Here the search runs over crystals, not settings: 11 crystals with the bcc structure, each calculated in turn with PET-MAD-S 1.6 in UPET 0.3.1, until one has an elastic constant C12 of 83.45 GPa within 5.00 GPa.

Here is the volume per atom of each candidate, as found in earlier calculations.

```json
[
  {"candidate": "Ta", "volume per atom (Å³)": 18.127},
  {"candidate": "Mg", "volume per atom (Å³)": 22.492},
  {"candidate": "Pd", "volume per atom (Å³)": 15.050},
  {"candidate": "Rb", "volume per atom (Å³)": 93.689},
  {"candidate": "Na", "volume per atom (Å³)": 37.633},
  {"candidate": "K", "volume per atom (Å³)": 75.388},
  {"candidate": "Ba", "volume per atom (Å³)": 62.974},
  {"candidate": "Ca", "volume per atom (Å³)": 42.793},
  {"candidate": "Ag", "volume per atom (Å³)": 17.552},
  {"candidate": "Nb", "volume per atom (Å³)": 18.224},
  {"candidate": "Cs", "volume per atom (Å³)": 117.578}
]
```

We can use a trend from earlier results: in crystals with the bcc structure, a larger volume per atom usually comes with a lower elastic constant C12.

The calculation for Ca, the first candidate, gives 17.94 GPa.

That is too low, so the next crystal should have a smaller volume per atom: Pd, with 15.050 Å³. It gives 181.87 GPa.

The last two results give a linear estimate of about 31.706 Å³ for the volume per atom. Of the remaining crystals, Na, at 37.633 Å³, is nearest, and it gives 7.75 GPa.

A straight line through the last two results puts the target at a volume per atom of about 27.815 Å³. Of the crystals left, Mg (22.492 Å³) comes nearest, and it gives 35.26 GPa.

The result is below the target, so we move to a smaller volume per atom. The crystal Ag, at 17.552 Å³, gives 83.86 GPa.

So this is the crystal we wanted, found after five runs.